### Dependence of the mean nearest-neighbour distance of Y2Sc5GaN8 (P4/mmm) on biaxial strain in the (001) plane, with a search for a set value

This section determines the biaxial strain in the (001) plane at which the mean nearest-neighbour distance of Y2Sc5GaN8 (P4/mmm) reaches 2.201 Å, within 0.002 Å. The answer is obtained from PBEsol calculations in the unnamed code. The available runs are restricted to the settings -2, -1, 0, +1 and +2 %.

The search starts at 0 %, where the result is 2.213 Å. This is above the target, and a single run does not show in which direction to move. A second run is therefore made at -1 %. It gives 2.222 Å.

Drawing a straight line through the two most recent results gives about +1.3 % for the target. The run at +1 %, the nearest available setting, gives 2.202 Å. The result agrees with the target of 2.201 Å within the tolerance, so no further run is needed.